**Searching crystals of four elements for a wanted density**

The question was which of 12 crystals of four elements had a density of 4.8 g/cm³, within 0.2 g/cm³. We calculated the density one candidate at a time, with MACE-MPA-0 in MACE.

We already had the mean atomic mass of all candidates. Here it is.

```json
[
  {"candidate": "AlGaB2O6", "structure": "R-3", "mean atomic mass (u)": 21.43},
  {"candidate": "TiVCo2Si2", "structure": "Pmn2_1", "mean atomic mass (u)": 45.47},
  {"candidate": "GaCo2Pt2Ge", "structure": "P-6m2", "mean atomic mass (u)": 108.40},
  {"candidate": "TaNbCu2S6", "structure": "Pmc2_1", "mean atomic mass (u)": 59.33},
  {"candidate": "Ni3Cu2Ag3Sn4", "structure": "P2/m", "mean atomic mass (u)": 91.80},
  {"candidate": "Cu4SiGeO8", "structure": "P3m1", "mean atomic mass (u)": 34.49},
  {"candidate": "Ca2ZnCdO4", "structure": "Cm", "mean atomic mass (u)": 40.24},
  {"candidate": "Ga6Sb3As2P", "structure": "P31m", "mean atomic mass (u)": 80.37},
  {"candidate": "Ba4MgZr5O15", "structure": "Cmmm", "mean atomic mass (u)": 50.79},
  {"candidate": "Cd3Pb3SeS5", "structure": "P3m1", "mean atomic mass (u)": 99.84},
  {"candidate": "Li4Fe4As3P", "structure": "Amm2", "mean atomic mass (u)": 42.24},
  {"candidate": "Ca2YNbO6", "structure": "Cc", "mean atomic mass (u)": 35.80}
]
```

The choice followed earlier results for crystals of four elements. In these, the density was mostly higher where the mean atomic mass was higher.

The first candidate was Cd3Pb3SeS5. Its density came out as 5.3 g/cm³.

Above the target. A crystal with a lower mean atomic mass was needed. We took Ga6Sb3As2P (80.37 u), which gave 5.1 g/cm³.

A linear estimate placed the target at a mean atomic mass of about 51.17 u. Among the remaining crystals, Ba4MgZr5O15 was closest at 50.79 u. It came out at 5.6 g/cm³.

The result for Ba4MgZr5O15 moved away from the target. This went against the rule of thumb. So mean atomic mass was not all that counted. The search went on. With the result too high, Ca2ZnCdO4 is selected for its lower mean atomic mass (40.24 u). Its calculated value is 4.2 g/cm³.

From the last two results, a straight line pointed to a mean atomic mass near 44.76 u. We took TiVCo2Si2, whose mean atomic mass was 45.47 u. It gave 6.0 g/cm³.

Fitting a straight line to the last two results gave a mean atomic mass of about 41.98 u. The next run was on Li4Fe4As3P, with 42.24 u. The value was 5.0 g/cm³.

The crystal matched the target. We stopped here.